Solution: tuning the mean nearest-neighbour distance of Al2AsP (R3m) through the strain along [0001] under uniaxial stress

I search for the strain along [0001] under uniaxial stress at which the mean nearest-neighbour distance of Al2AsP (R3m) comes to 2.4133 Å, accepting a deviation of 0.0020 Å. Each run is a PET-OMAD-S calculation in UPET. For the calculations, I am limited to -3, -1.5, 0, +1.5 and +3 %.

I start at −1.5 %, which gives 2.3822 Å. With the value too low, I use the fact that stretching a crystal usually moves its atoms apart and pick +1.5 % next. This gives 2.4025 Å.

From the last two points, a straight line gives roughly +3.1 %. The closest setting I can use is +3 %, and it gives 2.4121 Å. This is within the tolerance, so the search ends here after three runs.